# Selection of a crystal with a specified Fermi velocity from crystals of space group Cmmm

The question addressed was which of 8 crystals of space group Cmmm attains a Fermi velocity of 5.47 ×10⁵ m/s, within 0.07 ×10⁵ m/s. The Fermi velocity was calculated successively for single candidates, using RPBE with SIESTA 5.4.2. The geometries used were obtained from a preceding relaxation with PBEsol. Known values of the mean atomic mass for the candidates are listed as follows.

\begin{tabular}{lr}
\hline
candidate & mean atomic mass (u) \\
\hline
TaNb & 136.93 \\
TiNbGe2 & 71.51 \\
ZrNb3 & 92.49 \\
FeCo & 57.39 \\
TiTa & 114.41 \\
TaW & 182.39 \\
HfTa & 179.72 \\
TaMn & 117.94 \\
\hline
\end{tabular}

The selection is guided by earlier results for crystals of space group Cmmm, in which a higher mean atomic mass mostly went with a higher Fermi velocity.

The first candidate was TiTa, for which a Fermi velocity of 3.66 ×10⁵ m/s was obtained. The value falls short of the target. Accordingly, TaW, whose mean atomic mass is higher at 182.39 u, was calculated next and yielded 6.56 ×10⁵ m/s. A result above the target was obtained, so TaNb was selected, having a lower mean atomic mass of 136.93 u. The calculation gave 5.49 ×10⁵ m/s. The target of 5.47 ×10⁵ m/s is thus met within the tolerance, and the search is concluded after three runs.